### Setting biaxial strain in the (100) plane for a target volume per atom in Ba3ZrTi2O9 (Cmm2)

The question is at which biaxial strain in the (100) plane the volume per atom of Ba3ZrTi2O9 (Cmm2) reaches 14.24 Å³, within 0.03 Å³. Calculations with PET-OMat-S in UPET answer it. Only the settings -0.8, 0, +0.8 and +1.6 % are available for runs.

At 0 % the result is 14.07 Å³. It is known that stretching a crystal usually gives it more volume. The value reached so far is too low. The next run therefore uses +1.6 %. Its result is 14.41 Å³.

A straight line through the two latest points reaches the target at roughly +0.80 %. The setting +0.8 % comes closest. The run there gives 14.24 Å³. This lies within the tolerance, and the search ends.